Progress on a search of crystals of space group Pm by Young's modulus

Among 10 crystals of space group Pm, we want one with a Young's modulus of 70 GPa, accepting a deviation of up to 3 GPa. The candidates are run one by one with MACE-MPA-0+D3(BJ) in MACE 0.3.16. Below are the values of volume per atom for all candidates, as obtained in earlier calculations.

```
candidate     volume per atom (Å³)
AlIn7As2P6                  25.754
GaIn5As6                    27.775
Sc2AlGaIn2N6                10.894
Ga5InAs3P3                  22.373
Al7Ga2InP10                 20.719
W2Mo2TeSe7                  20.974
In4Te3S                     33.377
MgSn5O6                     17.956
Bi2Sb2Te3Se3                30.057
Zn4Te3Se                    27.053
```

We let earlier results guide the search. For crystals of space group Pm, those with a larger volume per atom have mostly shown a lower Young's modulus. The first candidate is In4Te3S, and its Young's modulus comes out as 23 GPa. Too low. We therefore moved to a smaller volume per atom and took GaIn5As6, with 27.775 Å³. It yields 57 GPa. A linear estimate from the two most recent results gives a volume per atom of about 25.633 Å³. The nearest remaining crystal is AlIn7As2P6, with 25.754 Å³, and it gives 72 GPa. With this value inside the tolerance, the search is complete and this crystal is the answer.